Target: a mean nearest-neighbour distance of 2.347 Å for BiSbN2Cl2 (Cmmm), within 0.005 Å. Variable: pressure. Method: PET-OMat-S in UPET. The set of possible settings is fixed. It consists of 0, 1.5, 3 and 4.5 GPa.

At 0 GPa, the first run gives 2.363 Å. Because pressure usually brings the atoms closer together and the current value is too high, the next setting to try is 3 GPa. This yields 2.318 Å.

Draw a straight line through the last two results. It meets the target at roughly 1.1 GPa. Next run: 1.5 GPa, giving 2.337 Å. The target of 2.347 Å sits between two neighbouring settings, 0 GPa and 1.5 GPa. Neither result is within the tolerance. The best available choice is 1.5 GPa, which gives 2.337 Å. A linear estimate places the target at about 0.9 GPa.